For Hf3Sn3N8 (R-3m), the share of Hf replaced by Zr that gives a formation energy of -0.76 eV/atom within 0.01 eV/atom is determined with PET-OMat-S, using UPET. Runs are restricted to 0, 33.3, 66.7 and 100 %.

The first run, at 33.3 %, gives -0.73 eV/atom. The value exceeds the target. Since the direction is not known from a single run, a second run is made at 0 %, giving -0.76 eV/atom. The target of -0.76 eV/atom is thereby met within the tolerance. No further runs are needed.